This section seeks the share of As replaced by P for which InAs (zinc blende) attains a volume per atom of 25.740 Å³, allowing a deviation of 0.100 Å³. The volume per atom is calculated with r2SCAN using VASP. Runs were possible at 0, 25, 50, 75 and 100 % only, and the discussion below is confined to these settings.

As a starting point, the calculation at 25 % gives 27.771 Å³. The value lies above the target. To establish the direction of the dependence, the calculation is repeated at 75 %, where the result is 26.395 Å³. The straight line defined by the last two results crosses the target at roughly 99 %. The run at 100 %, the nearest setting, gives 25.729 Å³. With this result, the target of 25.740 Å³ is met within the tolerance, and the search concludes after three runs.

The table that follows records each run in turn, from the first to the last.

<table>
<tr><th>share replaced (%)</th><th>volume per atom (Å³)</th></tr>
<tr><td>25</td><td>27.771</td></tr>
<tr><td>75</td><td>26.395</td></tr>
<tr><td>100</td><td>25.729</td></tr>
</table>